# The electron affinity of films that contain phosphorus and the search for a prescribed value

It is asked which of 14 films that contain phosphorus has an electron affinity of 4.520 eV, within 0.060 eV. The electron affinity is calculated with HSE03 in VASP for one candidate at a time. Relaxation of the crystal structures had been carried out with PBE before the present calculations were made.

Values of the band gap are available from earlier calculations for all candidates and are summarised in the following table.

```
candidate          crystal structure                    film  band gap (eV)
In3AsP2(100)                   I-4m2                   6.4 Å           1.02
Al2AsP(11-20)                    R3m                   4.0 Å           2.64
Al5As2P3(11-20)                  R3m                   5.9 Å           0.81
Al2In3As4P(010)                   Cm                   4.2 Å           2.28
Al2In2SbP3(11-20)                  –  8 Å, Sb at the surface           1.80
B2SbP(11-20)                    P3m1                   6.9 Å           1.00
Al2In2P3N(11-20)                   –   8 Å, N at the surface           1.38
AlGa2SbP2(11-20)                P3m1                   4.1 Å           2.27
Al5As4P(11-20)                   R3m                   4.0 Å           2.52
In2PN(11-20)                    P3m1                   5.8 Å           1.09
InP(10-10)                  wurtzite                  14.5 Å           1.40
ZnGeP2(110)                    I-42d                   5.8 Å           0.74
Na3P(0001)                  P6_3/mmc                  17.7 Å           0.86
Ga4As3P(11-20)                   R3m                  10.1 Å           1.33
```

The choice is guided by a trend seen in earlier results for films that contain phosphorus: among them, a larger band gap mostly goes with a smaller electron affinity.

1. As the first candidate, AlGa2SbP2(11-20) is taken. Its electron affinity comes out as 3.482 eV.
2. A crystal with a smaller band gap is needed because the last value is too low. The choice falls on Ga4As3P(11-20) (band gap 1.33 eV), which gives 4.005 eV.
3. The value is too low. The next candidate is therefore Al5As2P3(11-20), whose band gap is smaller, at 0.81 eV, and for which 4.998 eV is obtained.
4. A straight line through the last two results places the target at a band gap of about 1.06 eV. Of the candidates left, In2PN(11-20) comes nearest, with 1.09 eV, and it gives 4.485 eV.

This crystal is therefore the one that was sought, and the search ends.